The question is which of the 14 crystals that contain vanadium reaches a formation energy of -2.6130 eV/atom within 0.0400 eV/atom. Each candidate gets its own calculation with PBE+D3(BJ) in VASP 6.6.1. The mean nearest-neighbour distance of each candidate is known from earlier calculations. The table lists it.

```
candidate	structure	mean nearest-neighbour distance (Å)
HfVS4	P2/m	2.4107
VOF3	P-42_1m	1.7280
VSnS4	P2/m	2.4070
VAlTe4	P-6m2	2.7430
V2TeSe2S	P3m1	2.4683
ScVTe10	Amm2	2.8289
TiVSe2S2	P3m1	2.4259
TaV2AsS6	Cm	2.2665
VBiSe4	P3m1	2.6952
VMoS4	Pmma	2.3503
VBiTe2Se2	P2/m	2.6280
LiVBrN	P-6m2	2.1942
V3WSe4S4	P-6m2	2.4111
VWSe2S2	P3m1	2.4178
```

The candidates are crystals that contain vanadium. In earlier results for such crystals, a larger mean nearest-neighbour distance mostly went with a higher formation energy. This rule guides the search. The search starts with VMoS4, whose formation energy is -0.9821 eV/atom. The value is too high. So the next pick is LiVBrN, whose mean nearest-neighbour distance is smaller, at 2.1942 Å. It gives -0.6669 eV/atom. The result for LiVBrN moved away from the target, against the rule of thumb. So the mean nearest-neighbour distance is not all that counts. The search goes on. To bring the value down, the next candidate has a smaller mean nearest-neighbour distance: VOF3 (1.7280 Å). The result is -2.5972 eV/atom. Its value meets the target of -2.6130 eV/atom. This is the crystal that was looked for.